Screening crystals that contain strontium for a target effective hole mass

Question: which of 9 crystals that contain strontium has an effective hole mass of 1.062 mₑ, within 0.020 mₑ? The effective hole mass is calculated for one candidate at a time with r2SCAN+D3(BJ)-ATM in the unnamed code.

Earlier calculations give the following minimum direct gap for the candidates.

| candidate | structure | minimum direct gap (eV) |
|---|---|---|
| SrAlGaSe4 | P4/nbm | 2.6 |
| SrCaTi2O6 | Amm2 | 2.8 |
| SrCa4O5 | C2/m | 4.3 |
| SrCa2As2 | P-3m1 | 2.3 |
| SrMgO2 | P4/mmm | 2.7 |
| SrCl2 | fluorite | 6.0 |
| SrCaZr2O6 | Cmmm | 3.9 |
| SrCdSn2P4 | I-4 | 0.5 |
| SrCaTi2O6 | Cmmm | 2.6 |

The choice of candidate relies on earlier results for crystals that contain strontium, in which a larger minimum direct gap mostly came with a larger effective hole mass.

Starting with SrCaZr2O6, the effective hole mass comes out as 1.279 mₑ.

The result is too high. The next candidate is SrCaTi2O6 (Amm2), with a smaller minimum direct gap of 2.8 eV. It gives 1.227 mₑ.

A smaller minimum direct gap should lower the result. Candidate SrCa2As2 (2.3 eV) gives 0.620 mₑ.

From a linear estimate the target lies at a minimum direct gap of about 2.7 eV. SrMgO2, with 2.7 eV, comes nearest of those left and gives 1.059 mₑ.

That matches the target within tolerance. The search ends with this crystal.